At what share of Ti replaced by Sc does TiB2 (P6/mmm) have a density of 4.2 g/cm³, within 0.1 g/cm³? Calculations with PBE in ABINIT 10.8.3 answer this. Calculations are available only at the following settings: 0, 33.3, 66.7 and 100 %.

The first run, at 100 %, gives 3.7 g/cm³. Too low a value at the very first setting, which lies at one end of the range, leaves settings on one side only. Of these, 66.7 % is tried next and gives 3.9 g/cm³. The direction was right but the step too small. At 33.3 %, further on, the result is 4.2 g/cm³. Here the result is close enough to 4.2 g/cm³ to fall within the tolerance, which ends the search.